The target is a mean nearest-neighbour distance of 2.7041 Å for ScTlS2 (P6_3/mmc), within 0.0010 Å, and the setting to be found is the biaxial strain in the (0001) plane. All runs use PET-OMAD-S in UPET 0.3.1. Calculations can be run only at the following settings: -1, 0, +1 and +2 %.

At +1 %, the first calculation gives 2.7228 Å. The value so far is too high. Since stretching a crystal usually moves its atoms apart, the next run moves to 0 %, which gives 2.7132 Å. A straight line through the last two runs reaches the target at about -0.9 %. The nearest available setting is -1 %, which gives 2.7036 Å. With this result inside the tolerance, the search for 2.7041 Å is complete after three runs.